We wish to determine the pressure that brings the c-axis Drude plasma energy of TiAl (P4/mmm) to 5.121 eV, to within 0.030 eV. The calculations are made in the unnamed plane-wave code with r2SCAN. The calculations can be carried out only at the following settings: 0, 5, 10, 15 and 20 GPa.

A first calculation is made at 0 GPa. The result is 4.593 eV.

With the first run at an end of the range and its result too low, the remaining candidates lie on one side. 10 GPa is run next and gives 4.885 eV.

The last two runs define a straight line, which crosses the target at approximately 18.1 GPa. At the nearest available setting, 20 GPa, we obtain 5.109 eV.

With this result the target is met within the tolerance. In total the search required three runs.

To close this part, the runs are shown once more in a single table, in the order in which they were done.

```
pressure (GPa),c-axis Drude plasma energy (eV)
0,4.593
10,4.885
20,5.109
```